# Which of the crystals of two elements has the wanted minimum direct gap

A minimum direct gap of 0.537 eV, within 0.100 eV, is wanted from one of 11 crystals of two elements. Calculations with rSCAN in GPAW 26.7.0 test the candidates one after another. PBEsol was used for the relaxation that preceded these calculations. We already have the mean atomic mass for all candidates. The table lists it.

```
candidate           mean atomic mass (u)
SnO2 (Pa-3)                         50.2
Si3Ge5 (P3m1)                       55.9
CuCl (wurtzite)                     49.5
ZnO (rock salt)                     40.7
SiO2 (P4_12_12)                     20.0
GeO2 (P3_221)                       34.9
SnO2 (fluorite)                     50.2
CdTe (zinc blende)                 120.0
GeS2 (I-42d)                        45.6
Si7Ge9 (Pm)                         53.1
Si3Ge2 (Cm)                         45.9
```

Earlier results on crystals of two elements show mean atomic mass and minimum direct gap moving in opposite directions in most cases. So a higher mean atomic mass points to a smaller minimum direct gap.

First comes Si3Ge2, with a result of 1.060 eV. That is too high. So we take a crystal with a higher mean atomic mass: Si7Ge9, at 53.1 u. It gives 0.541 eV. So this crystal is the one. The search took two runs.